**How I picked one of the crystals of space group I-42m for its effective electron mass**

To find which of 11 crystals of space group I-42m reaches an effective electron mass of 0.499 mₑ (within 0.040 mₑ), I ran PBEsol in Quantum ESPRESSO 7.5 on one candidate after another. From earlier calculations I already had the band gap of each candidate:

| candidate | band gap (eV) |
|---|---|
| Li2CdGeTe4 | 0.687 |
| SrHfAl2O6 | 3.309 |
| NaLaGe2O6 | 1.378 |
| Cs3NbO8 | 2.901 |
| LaYGa2O6 | 3.682 |
| Cs6ZnCdCl10 | 3.826 |
| NaLaSn2O6 | 1.993 |
| MgZn3Se4 | 1.527 |
| Mg2Sc2GaInC4 | 0.371 |
| K2CaSiO4 | 3.383 |
| Al4Sb3As | 0.993 |

In earlier results for crystals of space group I-42m, the ones with a larger band gap mostly had a larger effective electron mass, which is what I used here.

For Mg2Sc2GaInC4, my first candidate, the effective electron mass is 0.233 mₑ.

The value is too low, so Al4Sb3As is tried next for its larger band gap of 0.993 eV. It gives 0.181 mₑ.

That result for Al4Sb3As goes against the trend, so the band gap alone doesn't decide it. I continued from this point. To bring the value up, NaLaSn2O6 is chosen for its larger band gap (1.993 eV). Result: 0.312 mₑ.

A straight line through the last two results puts the target at a band gap of about 3.420 eV. Of the candidates left, K2CaSiO4 comes nearest with 3.383 eV, and it gives 0.491 mₑ.

This is the one, and the search ends here.